The mean nearest-neighbour distance of TaNbSiGe (Pmm2) is to be brought to 2.641 Å, within 0.001 Å. The required pressure is found by runs with PBEsol, done in VASP. No settings other than 0, 1.5, 3 and 6 GPa can be used for the runs.

A first run at 0 GPa gives 2.664 Å.
3 GPa is chosen next. The reason is that the current value is too high and pressure usually brings the atoms closer together. The run at 3 GPa gives 2.652 Å.
The target is placed at about 5.8 GPa by a straight line through the last two runs. The run at 6 GPa, the nearest setting, gives 2.641 Å.
The tolerance is met, so no further runs are needed.